We search 10 crystals of space group C2 for a band gap of 4.037 eV, allowing 0.200 eV. The candidates are calculated one after another with LAK, using VASP. The structures used here come from an earlier relaxation with PBE. We already know the mean atomic mass of each candidate. The values are these:

```
candidate    mean atomic mass (u)
Ag6TeSI2                   106.07
Pb6Te3Se2S                 151.33
Zr2Hf2TiWN6                 71.26
Ge3Pb2C5                    69.23
B3BiO6                      33.74
LuInSi2O7                   41.63
Ti2SnO6                     34.49
Si3Pb2C5                    55.87
SiSn3O8                     42.68
Sn3Pb2C5                    83.06
```

For crystals of space group C2, earlier results show that mean atomic mass and band gap mostly move in opposite directions: a higher mean atomic mass usually means a smaller band gap. The choice follows from this.

The search starts with SiSn3O8, which gives 2.782 eV.

Too low. A lower mean atomic mass should help, so the next candidate is B3BiO6, with a mean atomic mass of 33.74 u. It gives 4.386 eV.

From a straight line through the two latest results, we expect the target near a mean atomic mass of 35.69 u. The nearest remaining candidate is Ti2SnO6, with 34.49 u, which gives 4.052 eV.

Since this result lies within the tolerance, this crystal is the one sought.